## AlBN2 (P3m1): the biaxial strain in the (0001) plane required for a specified density

The question addressed here was at which biaxial strain in the (0001) plane the density of AlBN2 (P3m1) would equal 3.38 g/cm³ to within 0.01 g/cm³. It was answered with SCAN calculations in VASP. The grid of settings comprised -2.4, -1.6, -0.8 and 0 % only.

The search began at 0 %, where the value was 3.34 g/cm³. The result was too low. It is known that stretching a crystal usually lowers its density. The search therefore moved to -1.6 %, and this run gave 3.43 g/cm³. A linear estimate from the last two runs placed the target near -0.71 %, so the next run was made at -0.8 %, the closest available setting. It gave 3.38 g/cm³. This agreed with the target of 3.38 g/cm³ within the tolerance, and no more runs were needed after three runs.